We search for the share of S replaced by Te that brings the lattice parameter a of NbAg3S4 (P-43m) to 6.006 Å ± 0.010 Å, using PBEsol in Quantum ESPRESSO 7.5. Only 0, 25, 50 and 75 % can be used as settings for the runs.

Starting from 0 % gives 5.928 Å. At the end of the range, the first run fell short of the target. That leaves the settings on one side only. With 50 %, the result is 6.101 Å. By a linear estimate, the target lies at about 23 %. The next run uses 25 %, the nearest available, and gives 6.003 Å. With the result this close to 6.006 Å, within the tolerance, no further runs are needed. The search took three runs.